A target electron affinity among films that contain copper

Which of 11 films that contain copper has an electron affinity of 4.42 eV, within 0.10 eV? Candidates are calculated one at a time with PBE using Quantum ESPRESSO.

Previously calculated values of the band gap are shown below. Each row is one candidate.

```
candidate         crystal structure    film  band gap (eV)
AlIn2Cu3O6(100)                C2/m  21.4 Å          0.174
GaCuAsCl(010)                    Cc   7.9 Å          1.153
LiCuHBr(11-20)                  R3m   7.5 Å          2.550
LaCuNCl(11-20)                  R3m   8.0 Å          1.708
GaInCu2O4(11-20)              P-3m1   6.4 Å          0.481
AlCuS2(110)                   I-42d   3.8 Å          2.593
MgTiCu2O4(010)                 C2/m   7.6 Å          0.539
AlCuSe2(110)                  I-42d   4.0 Å          2.488
CuAuI2(11-20)                  P3m1   6.7 Å          1.701
LaCuSO(11-20)                 P-6m2   6.0 Å          1.710
GaCuSeS(010)                     Cc  11.7 Å          0.979
```

Earlier results for films that contain copper show a trend. Those with a larger band gap mostly have a smaller electron affinity. This trend guides the choice of candidates.

1. The first crystal tried is AlIn2Cu3O6(100), with an electron affinity of 5.48 eV.
2. This is too high. So a crystal with a larger band gap is next: GaCuSeS(010), with 0.979 eV. It gives 4.22 eV.
3. The result is below the target. The next candidate should have a smaller band gap. That is MgTiCu2O4(010), at 0.539 eV, which gives 4.10 eV.
4. MgTiCu2O4(010) did not follow the tendency. Its result is further from the target. The band gap is not the whole story, and the search goes on. Since the result was too low, the next candidate needed a smaller band gap. I chose GaInCu2O4(11-20), with 0.481 eV, and got 4.40 eV.

This crystal meets the target. No further candidates were checked.